### Pressure as a handle on the Young's modulus of C (diamond)

Using PET-OMAD-S in UPET 0.3.1, we vary the pressure for C (diamond) until its Young's modulus comes to 1048.35 GPa, within 3.00 GPa. Only the settings 0, 3, 6, 9 and 12 GPa are available for runs.

The first run, at 0 GPa, gives 1031.28 GPa. Starting from an extreme setting gave a value that is too low. That leaves settings on one side only, and the next run, with 6 GPa, gives 1063.24 GPa. A linear estimate from the last two runs puts the target near 3.2 GPa. We run at 3 GPa, the closest setting available, and get 1047.24 GPa. That is within the tolerance, which ends the search after three runs.

The following table gives each of these runs in turn, from first to last.

```
pressure (GPa),Young's modulus (GPa)
0,1031.28
6,1063.24
3,1047.24
```